This search addresses the biaxial strain in the (0001) plane at which GeSiC2 (P3m1) attains a minimum direct gap of 4.186 eV (tolerance 0.006 eV), using PySCF at the HSE06 level. The crystal structures had been relaxed beforehand with PBEsol. Calculations were restricted to -1, 0, +1 and +2 %.

A value of 4.230 eV results from the initial calculation at 0 %. Being too high, this value is followed by a second run at +2 %, which is needed to determine the direction of change and gives 4.131 eV. A linear estimate from the last two runs places the target near +0.9 %, so the closest available setting, +1 %, is used next and yields 4.189 eV. The tolerance is therefore satisfied, and the search was completed after three runs.

The calculations described above are collected below, ordered as they were performed.

| strain (%) | minimum direct gap (eV) |
|---|---|
| 0 | 4.230 |
| 2 | 4.131 |
| 1 | 4.189 |